# Finding a target minimum direct gap among crystals of space group P3m1

I want to find which of 11 crystals of space group P3m1 has a minimum direct gap of 4.34 eV, within 0.20 eV. I calculate the minimum direct gap for one candidate at a time with rev-vdW-DF2 in CP2K. Before these runs, the structures were relaxed with r2SCAN. I list the known mean atomic mass of every candidate here:

| candidate | mean atomic mass (u) |
|---|---|
| Al5BN6 | 19 |
| SnC | 65 |
| Mg4SiGeO8 | 23 |
| SiC | 20 |
| Al2InSb3 | 89 |
| Cd3Te2Se | 112 |
| Cd3HgS4 | 83 |
| Mg4TiSiO8 | 22 |
| Zn3Te2Se | 88 |
| Sc5BN6 | 27 |
| GeC | 42 |

For crystals of space group P3m1, earlier results suggest that when the mean atomic mass is higher, the minimum direct gap is mostly smaller. That guides my next pick.

I started with SiC and got 3.21 eV.

That is too low, so next is a crystal with a lower mean atomic mass: Al5BN6, at 19 u. It gives 4.23 eV.

Close enough to 4.34 eV. This is the one.